Using r2SCAN in VASP, we look for the share of Li replaced by Ag that brings the mean nearest-neighbour distance of LiF (rock salt) to 1.974 Å, within 0.020 Å. Keep in mind, though, that runs are possible at 0, 25, 50 and 100 % and nowhere in between.

The first run is at 100 %, and it comes out at 2.460 Å. The first run lay at the limit of the available settings, and its value is too high. Of the settings left, 25 % is taken next. The result is 2.246 Å. The last step helped but fell short, so the next run is at 0 %, further along. It gives 1.988 Å. This lands close enough to 1.974 Å, so we are done after three runs.